The task is to find the biaxial strain in its plane at which BiSbTe3 (single layer) has a mean nearest-neighbour distance of 3.0950 Å, within 0.0009 Å, using MACE-MPA-0 in MACE 0.3.16. Calculations are available only at 0, +0.8, +1.6 and +2.4 %.

Starting at 0 %, the value is 3.0765 Å. +0.8 % comes next and gives 3.0827 Å. It was chosen because the value so far is too low and stretching a crystal usually moves its atoms apart. Through the last two results, a straight line meets the target at about +2.39 %, so the next run is at +2.4 %. It gives 3.0951 Å. That is close enough to 3.0950 Å. The search needed three runs in all.